Goal: a volume per atom of 14.569 Å³ (within 0.050 Å³) for W2MoSi3Ge3 (I4mm), to be reached by adjusting the biaxial strain in the (001) plane. All runs used r2SCAN in VASP. The runs were limited to -2, -1, 0, +1 and +2 %. No other settings were possible.

First run at 0 %: 14.233 Å³.

So far the result was too low. It is known that stretching a crystal usually gives it more volume. On that basis +2 % was chosen next. It gave 14.704 Å³.

A linear estimate placed the target at about +1.4 %. The run was made at +1 % instead, as the nearest possible setting, and gave 14.466 Å³.

No setting met the target of 14.569 Å³. The neighbouring settings +1 % and +2 % bracketed it, but neither result was within the tolerance. The closest was +1 %, with 14.466 Å³. A straight line between the two results reached the target at about +1.4 %.